Search over pressure for a set lattice parameter c of Li3Sb (P6_3/mmc)

Search for the pressure that brings the lattice parameter c of Li3Sb (P6_3/mmc) to 8.090 Å, within 0.020 Å, using r2SCAN calculations in GPAW. The available settings are 0, 1.5, 3 and 4.5 GPa. No runs are possible between or beyond them.

At 0 GPa the result is 8.350 Å. As the value is too high and pressure usually shortens the lattice parameters, the search moves to 1.5 GPa. This gives 8.206 Å. A straight line through the last two runs reaches the target at about 2.7 GPa. Nearest available setting is 3 GPa, which gives 8.084 Å. That meets the target of 8.090 Å within tolerance. No further runs needed.